The question was which of 13 sheets that contain arsenic had a band gap of 0.69 eV, within 0.04 eV. The band gap was calculated for one candidate at a time with rVV10 in the unnamed code. Below, each candidate is listed with its mean nearest-neighbour distance, taken from earlier calculations.

```
candidate                    form  mean nearest-neighbour distance (Å)
Ge3As2P              single layer                               2.4391
Ga2AsI                   2 layers                               2.6001
PbAs2Te2Se2          single layer                               2.9094
Al2Bi2As3Br3         single layer                               2.5342
GaAsP2Se6                2 layers                               2.3837
Cd2AsPSe6                2 layers                               2.4122
Sn2AsPCl2            single layer                               2.4442
Al2Bi2As3Cl3         single layer                               2.4474
SnAs2Te2Se2          single layer                               2.8435
Ga2Bi2As3Br3         single layer                               2.5862
As2Te2S       parallel, Te over S                               2.8179
Al2Bi2As3I3          single layer                               2.6442
In2Bi2As3Br3         single layer                               2.7650
```

For sheets that contain arsenic, earlier results indicated that the band gap was mostly smaller where the mean nearest-neighbour distance was larger. This rule guided the search. Ga2AsI was calculated first. Its band gap was 0.00 eV. A candidate with a smaller mean nearest-neighbour distance was needed because the result was too low. GaAsP2Se6, with 2.3837 Å, gave 0.68 eV. With this result the crystal sought was found, and no further candidates were calculated.